The task in this entry is to find the strain along [11-20] under uniaxial stress at which the volume per atom of Si4SnC5 (R3m) comes to 11.76 Å³, with a tolerance of 0.01 Å³. I use GFN1-xTB in tblite. For this question I am restricted to runs at -1.5, 0, +1.5 and +3 %.

The run at +3 % comes first and gives 11.86 Å³. The value so far is too high. Since stretching a crystal usually gives it more volume, I move to 0 %, which gives 11.66 Å³.

A linear estimate from the last two runs puts the target near +1.5 %. I run at +1.5 %, the closest available setting, and get 11.76 Å³. This is within the tolerance, so I stop here.

Below, in order of execution, are all the runs covered in this entry.

| strain (%) | volume per atom (Å³) |
|---|---|
| 3 | 11.86 |
| 0 | 11.66 |
| 1.5 | 11.76 |